The task is to pick out, from 10 crystals that contain iron, one that has a longitudinal speed of sound of 2.8 km/s within 0.1 km/s. We calculate the longitudinal speed of sound for a single candidate at a time with SevenNet-l3i5, run in SevenNet 0.13.0. The table below lists the mean nearest-neighbour distance of all candidates, taken from calculations done earlier.

| candidate | mean nearest-neighbour distance (Å) |
|---|---|
| FeCoAuPd (Pmmm) | 2.684 |
| AlFeBi2O6 (R3) | 2.024 |
| FeCoPt6 (P4mm) | 2.727 |
| FeW3 (Fm-3m) | 2.707 |
| FeNi2Pt (Pmm2) | 2.532 |
| InFeO3 (R3c) | 2.029 |
| FePb2 (I4/mcm) | 2.891 |
| Fe2Co3Pt3 (P4mm) | 2.511 |
| FeCoSn2 (P6/mmm) | 2.622 |
| Fe2Ni (I4/mmm) | 2.513 |

To choose among the candidates, we rely on earlier results for crystals that contain iron. In those, a larger mean nearest-neighbour distance has mostly been accompanied by a lower longitudinal speed of sound.

1. A first calculation for FeCoSn2 gives 4.5 km/s.
2. Since the result is too high, the next candidate should have a larger mean nearest-neighbour distance. FeCoPt6, at 2.727 Å, gives 4.4 km/s.
3. To bring the value down toward the target, we pick a crystal with a larger mean nearest-neighbour distance, namely FePb2 with 2.891 Å. It yields 2.8 km/s.

This crystal therefore meets the target of 2.8 km/s within the tolerance, and the search stops after three runs.